### Screening crystals that contain hafnium by density

The task: find, among 9 crystals that contain hafnium, a crystal whose density is 6.258 g/cm³, within 0.200 g/cm³. Each candidate gets its own PBE calculation in SIESTA 5.4.2. The table lists the mean atomic mass of each candidate, which we already know.

```
candidate,structure,mean atomic mass (u)
HfWO4,P2_1/c,71.05
Hf2Ni2SiPb,P-4m2,118.28
HfTaNbN3,P3m1,82.39
HfO2,P4_2/mnm,70.16
Sr4Zr3HfO12,P4/m,49.73
HfN,NiAs type,96.25
Zr5HfN6,P-6m2,59.89
Sr2ZrHfO6,Pmna,54.09
HfBrCl,P4/nmm,97.95
```

Earlier results for crystals that contain hafnium show that those with a higher mean atomic mass mostly have a higher density. We use this to guide the choice. We begin the search with HfO2 and obtain 9.121 g/cm³. That is too high, so we turn to a crystal with a lower mean atomic mass: Sr4Zr3HfO12, with 49.73 u. It gives 5.844 g/cm³. Joining the last two results with a straight line, we expect the target near a mean atomic mass of 52.31 u. The nearest candidate left is Sr2ZrHfO6, with 54.09 u. It yields 6.358 g/cm³. That value matches the target, 6.258 g/cm³, and the search ends after three runs.